This section finds, by RPBE calculations in VASP, the share of Sc replaced by Al at which the Young's modulus of ScN (rock salt) comes within 7.00 GPa of 410.84 GPa. Calculations are available only at 0, 25, 50, 75 and 100 %.

The search begins at 25 % with a result of 356.55 GPa. The value falls short of the target. One run does not show which way to go, so the next is at 50 %, giving 376.15 GPa.

A straight line through the last two runs reaches the target at about 94 %. The nearest available setting is 100 %, which gives 482.50 GPa. The straight line through the previous two results meets the target at roughly 66 %, so the next run is at 75 %, the closest setting available. It gives 413.67 GPa. This meets the target within the tolerance. No further runs were made.